## Matching a wanted minimum optical phonon frequency within crystals with the wurtzite structure

Which of these 12 crystals with the wurtzite structure has a minimum optical phonon frequency of 34 cm⁻¹, within 3 cm⁻¹? We calculate the minimum optical phonon frequency one candidate at a time with r2SCAN in GPAW. The table shows the bulk modulus of every candidate, taken from earlier calculations.

```
candidate  bulk modulus (GPa)
GaP                     90.25
SiSn                    63.28
AlP                     90.30
HgTe                    39.42
GaAs                    74.02
BP                     170.08
CdTe                    40.52
CdS                     61.34
MgSe                    49.82
InP                     68.56
ZnTe                    49.89
AlSb                    55.76
```

We can use what is known for crystals with the wurtzite structure. In earlier results, those with a higher bulk modulus mostly had a higher minimum optical phonon frequency, so that is how we pick.

1. The first calculation, for BP, gives a minimum optical phonon frequency of 224 cm⁻¹.
2. Above the target, so a lower bulk modulus is next: MgSe with 49.82 GPa. Result: 61 cm⁻¹.
3. Too high. We move to a lower bulk modulus and take HgTe, with 39.42 GPa, which gives 21 cm⁻¹.
4. Fit a straight line to the last two results and the target falls at a bulk modulus of roughly 42.80 GPa. We take CdTe, with 40.52 GPa, and get 30 cm⁻¹.

Look at the interval first. The rule and the results put the wanted bulk modulus between 40.52 GPa and 49.82 GPa. Then look at what is still untried: none of it lands in that interval. That leaves CdTe as the closest result, at 30 cm⁻¹, after four runs.